## SnPbO3 (Amm2): strain along [001] under uniaxial stress required for a given minimum direct gap

The strain along [001] under uniaxial stress at which the minimum direct gap of SnPbO3 (Amm2) equals 2.508 eV, to within 0.009 eV, is found by calculations in VASP 6.6.1 with r2SCAN. The crystal structures had been relaxed with PBE beforehand. The calculations are restricted to the settings -3, -2, -1 and 0 %.

The search begins at −1 %, where the value is 2.617 eV. The value is too high, and the direction is not yet known. A second run at −2 % gives 2.652 eV.

The last step went the wrong way, so the next run is at 0 %, on the other side. It gives 2.511 eV. The tolerance is met, so no further run is needed.